Screening films with (100) faces that contain oxygen for a target ionisation energy

Sought among 9 films with (100) faces that contain oxygen: an ionisation energy of 5.00 eV, within 0.06 eV. Candidates are calculated one at a time with PBEsol in Quantum ESPRESSO.

From previous calculations, the candidates have the following band gaps:

| candidate | crystal structure | film | band gap (eV) |
|---|---|---|---|
| BaSrZrTiO6(100) | I-4 | 11.4 Å | 2.869 |
| YVO4(100) | I4_1/amd | 7.1 Å | 3.112 |
| Y2O3(100) | C2/m | 11.3 Å | 3.558 |
| MgZnO2(100) | Pmn2_1 | 4.9 Å | 2.264 |
| HfO2(100) | P4_2/nmc | 5.4 Å | 2.598 |
| Bi2SO2(100) | I4/mmm | 3.8 Å | 1.633 |
| NaGeNO(100) | Pca2_1 | 11.2 Å | 2.308 |
| AlIn2Cu3O6(100) | C2/m | 10.1 Å | 0.354 |
| TiWO4(100) | Imm2 | 4.0 Å | 0.408 |

The search is guided by earlier results for films with (100) faces that contain oxygen: where the band gap is larger, the ionisation energy is mostly higher as well.

1. TiWO4(100) first. Its ionisation energy comes out as 4.47 eV.
2. Below the target, so a larger band gap is tried next. Bi2SO2(100), at 1.633 eV, gives 5.01 eV.

Match found after two runs: this crystal meets 5.00 eV within tolerance.